Searching crystals that contain boron for a target elastic constant C13

Which of these 11 crystals that contain boron has an elastic constant C13 of 70 GPa, to within 3 GPa? We find out by calculating candidates one after another with PET-MAD-S 1.6 in UPET 0.3.1. We already have the formation energy of every candidate from earlier calculations. The table sums it up.

```
candidate	formation energy (eV/atom)
GaBP2 (P3m1)	-0.230
Al2GaB2P5 (R3m)	-0.328
B5PN4 (R3m)	-0.844
AlIn2B5N8 (P3m1)	-0.422
GaB4N5 (R3m)	-0.936
InBP2 (P3m1)	0.062
InBAsP (P-4m2)	-0.004
AlBP2 (P3m1)	-0.279
B2PN (P-4m2)	-0.341
TiNbB (P3m1)	-0.320
B5P2N3 (R3m)	-0.517
```

The choice is guided by earlier results for crystals that contain boron, where a higher formation energy usually came with a lower elastic constant C13. Our first run is on B2PN, which gives 141 GPa. Since the value is too high, we try InBAsP, which has a higher formation energy of -0.004 eV/atom. Result: 67 GPa. This is the crystal we were looking for, so the search stops after two runs.